Selection by formation energy within a set of crystals that contain titanium

Among 12 crystals that contain titanium, the crystal with a formation energy of -1.5786 eV/atom, within 0.1000 eV/atom, was searched for by calculating candidates individually with PBEsol in GPAW.

Earlier calculations provide the volume per atom of each candidate. These are collected in the following table.

| candidate | structure | volume per atom (Å³) |
|---|---|---|
| Ti2CO | R-3m | 9.81 |
| Ca2ZrTiO6 | P4mm | 12.98 |
| Ti4AlCdC2 | P-6m2 | 14.07 |
| HfTi2Nb3C6 | C2/m | 10.87 |
| TiPt3 | Cu3Au type | 14.84 |
| Sr2HfTiO6 | Fm-3m | 12.84 |
| Sr2TiI2N2 | I4/mmm | 22.80 |
| TiN | WC type | 9.58 |
| TiVSi2Ge2 | F222 | 14.02 |
| Ti6SiSnB | P-6 | 15.29 |
| TiZn | WC type | 15.01 |
| TiGeSnC | P3m1 | 18.17 |

For crystals that contain titanium, previous calculations indicate that those with a larger volume per atom mostly also have a higher formation energy, and the next candidate was chosen on this basis.

For the first candidate, Ti4AlCdC2, the calculation gave -0.6761 eV/atom. The result lies above the target. The next candidate, HfTi2Nb3C6, has a smaller volume per atom (10.87 Å³) and gave -0.8052 eV/atom. Since the value was too high, TiN was calculated next, its volume per atom of 9.58 Å³ being smaller. The result was -1.5555 eV/atom. This crystal thus satisfies the target of -1.5786 eV/atom and concludes the search.